**A crystal with the wanted defect formation energy among point defects in crystals that contain antimony**

Question: which of 9 point defects in crystals that contain antimony has a defect formation energy of 1.501 eV, within 0.100 eV? The defect formation energy is calculated for one candidate at a time, with PBE in Quantum ESPRESSO.

Earlier calculations give the maximum shift of a host atom of each candidate:

```
candidate   crystal structure                                                                        defect  max. shift of a host atom (Å)
RuSb2                    Pnnm  Sb-on-Ru antisite, −2.4% biaxial strain in the (001) plane, cell of 24 atoms                          0.378
Cs2AgSbCl6              Fm-3m                                             Cs interstitial, cell of 31 atoms                          1.923
AlSb              zinc blende                                           Sb-on-Al antisite, cell of 32 atoms                          0.270
Cs3Sb2Br9               P-3m1                                                  Sb vacancy, cell of 27 atoms                          3.323
In5SbP4                   R3m                                     P vacancy (site 1 of 4), cell of 29 atoms                          0.376
CdCuSb           half-Heusler                                           Cu-on-Cd antisite, cell of 24 atoms                          0.106
In4SbAs2P                 R3m                                                   P vacancy, cell of 31 atoms                          1.244
SrSb2O6                 P-31m                                             Sb interstitial, cell of 28 atoms                          2.014
Cu4SbAs                  P4mm                    Cu vacancy (next to 1 As, 4 Cu and 4 Sb), cell of 23 atoms                          0.056
```

Earlier results for point defects in crystals that contain antimony show that those with a larger maximum shift of a host atom mostly have a higher defect formation energy. This guides the choice.

First candidate: the Sb-on-Ru antisite in RuSb2, with a defect formation energy of 2.874 eV. To bring the value down, the Cu-on-Cd antisite in CdCuSb is chosen (maximum shift of a host atom 0.106 Å, smaller). Result: 0.391 eV. By a straight-line estimate the target lies at a maximum shift of a host atom of about 0.228 Å. Next is the Sb-on-Al antisite in AlSb (0.270 Å), the closest left: 1.335 eV. To bring the value up, the P vacancy in In5SbP4 is chosen (maximum shift of a host atom 0.376 Å, larger). Result: 2.314 eV. Stopping here. Between 0.270 Å and 0.376 Å is where the maximum shift of a host atom of the wanted crystal should be, judging by the results and the search rule, yet every remaining candidate falls outside that range. The Sb-on-Al antisite in AlSb came closest, with 1.335 eV. The target was 1.501 eV.